**Selecting one of the crystals that contain tungsten by its volume per atom**

Among 13 crystals that contain tungsten, I looked for one with a volume per atom of 18.625 Å³ within 0.500 Å³, calculating the volume per atom with r2SCAN+rVV10 in VASP 6.6.1 for one candidate at a time.

The mean atomic mass of each candidate is already known and is listed in the table below.

| candidate | mean atomic mass (u) |
|---|---|
| WSeS (P-6m2) | 98.29 |
| ReWSe2S2 (P3m1) | 98.69 |
| TaW2Se4S2 (P3m1) | 103.18 |
| W3MoTe8 (Imm2) | 139.02 |
| NbWTe2S2 (P-6m2) | 99.34 |
| PtWS4 (P-3m1) | 84.53 |
| W2SiC (R-3m) | 101.94 |
| WO3 (P6/mmm) | 57.96 |
| ZnWPb2O6 (Fm-3m) | 75.96 |
| NiW2 (fluorite) | 142.12 |
| ReWTe4 (P-6m2) | 146.74 |
| Nb4WC5 (R-3m) | 61.55 |
| WMoTeSe3 (P-3m1) | 107.38 |

Among crystals that contain tungsten, a higher mean atomic mass has in earlier calculations mostly gone together with a larger volume per atom, and I relied on this to choose the next candidate.

My first calculation was for TaW2Se4S2, giving 20.319 Å³. Since the result is above the target, the next candidate was WSeS, with a lower mean atomic mass of 98.29 u. This gave 19.310 Å³. This is too high, so I turned to a crystal with a lower mean atomic mass: PtWS4, whose mean atomic mass is 84.53 u. It gave 18.810 Å³. This agrees with 18.625 Å³ within the tolerance, so no further candidates needed to be examined.